Finding the share of Ga replaced by Al at which GaAs (zinc blende) has the desired volume per atom

Calculations with LDA, run in CP2K 2026.2, are used to find the share of Ga replaced by Al that gives GaAs (zinc blende) a volume per atom of 22.225 Å³ within 0.007 Å³. Runs may be made at 0, 25, 50, 75 and 100 %. No other settings are possible.

Starting at 50 %, the result is 22.270 Å³. The result exceeds the target. To find which way to go, a further run is made at 25 %, which gives 22.239 Å³.

The change was in the right direction but too small. A run further on, at 0 %, gives 22.204 Å³. No setting meets the tolerance. The target of 22.225 Å³ lies between the results for 0 % and 25 %, which are neighbouring settings, but neither result is close enough. The closer of the two is 25 %, with 22.239 Å³. A straight line between the two results reaches the target at about 15 %.